We look for the biaxial strain in the (10-10) plane at which TeO3 (R-3c) has a strain normal to the plane of -0.646 %. A result within 0.080 % of this counts as a match. All runs use r2SCAN in the unnamed plane-wave code. To answer this, we work with a short list of settings: -1.6, -0.8, +0.8 and +1.6 %. No other settings can be used for the runs.

The search starts at +0.8 %, where the result is -0.425 %. At this point the result is too high. Here a basic fact helps us: a crystal that is stretched in a plane usually gets thinner across it. Following it, we choose +1.6 % for the next run and obtain -0.817 %. Here no available setting gives the target. The neighbouring settings +0.8 % and +1.6 % give results on either side of -0.646 %, yet both fall outside the tolerance. The nearest result comes from +1.6 %, which gives -0.817 %. If we draw a straight line between the two results, it meets the target at about +1.25 %.